The target is a volume per atom of 10.12 Å³ for AlInO3 (R3c), with a tolerance of 0.02 Å³. The biaxial strain in the (0001) plane is varied, and each setting is calculated with PBEsol in VASP. Only the values -1.6, -0.8, 0, +0.8 and +1.6 % can be sampled in the calculations.

At +0.8 %, the first run gives 10.32 Å³.

The last value was too high. It is known that stretching a crystal usually gives it more volume. This points to 0 % as the next setting. The run gave 10.21 Å³.

A linear estimate from the last two runs puts the target near -0.65 %. The closest setting is -0.8 %. It gives 10.11 Å³.

This meets the target of 10.12 Å³ within the tolerance. The search ends.